The question is which pressure gives AlAgS2 (I-42d) a lattice parameter a of 5.688 Å, within 0.003 Å. Runs at several settings with HSE06 in VASP answer it. For reference, the available settings are 0, 1, 2 and 3 GPa, and no others.

At 0 GPa, the first calculation yields 5.738 Å. The current value is too high. From physics, pressure usually shortens the lattice parameters, so the search steps to 1 GPa. This gives 5.712 Å. A linear estimate based on the two most recent runs points to about 1.9 GPa. Running at the nearest setting, 2 GPa, gives 5.690 Å. This lies within the tolerance, so the search ends after three runs.